The aim is to find the strain along [010] under uniaxial stress at which YScIn2N4 (Fmmm) has a volume per atom of 13.327 Å³, to within 0.010 Å³. Calculations use PBE in VASP. The available runs cover -1.5, 0, +1.5 and +3 % and no other settings.

At +1.5 %, the first result is 13.226 Å³.

So far the result is too low. It is known that stretching a crystal usually gives it more volume. This points to +3 % as the next setting, which yields 13.323 Å³. That meets the target of 13.327 Å³ within the tolerance. The search ends after two runs.